Which of 9 crystals of three elements has a band gap of 2.14 eV, within 0.20 eV? We calculate the band gap for one candidate at a time. Each run uses LDA in VASP 6.6.1. The crystal structures were relaxed beforehand with r2SCAN.

The table below lists the candidates with their known mean atomic mass.

```
candidate  structure  mean atomic mass (u)
Ge2Sb2Te5         Cm                 114.1
In5Sb3As2       Imm2                 108.9
ScTaO4            Pc                  48.3
TaWO4           Cmmm                  71.5
SiGeO4        P6_3mc                  27.5
BiVO4         I4_1/a                  54.0
HfSnO4        I4_1md                  60.2
Ge4TeS3         R-3m                  64.3
Ca2SiO4         Pnma                  24.6
```

Earlier results for crystals of three elements show a trend. Those with a higher mean atomic mass mostly have a smaller band gap. We use this to choose the next candidate. The first calculation is for Ca2SiO4. It gives 4.04 eV. This is too high. So we pick a crystal with a higher mean atomic mass: HfSnO4, with 60.2 u. It gives 2.23 eV. The tolerance is met. We have found the crystal we were looking for.